For PdO (P4_2/mmc), the pressure is sought at which the mean nearest-neighbour distance equals 1.992 Å to within 0.002 Å. The calculations employ PBEsol and were run in VASP. It should be noted that results can be obtained only at 0, 5, 10 and 15 GPa.

The initial run was made at 0 GPa and produced 2.021 Å. Because pressure usually brings the atoms closer together, a value that is too high indicates which side of the range to pursue. The run at 10 GPa was chosen on that basis and yields 1.992 Å. The search is therefore complete, having required two runs in total.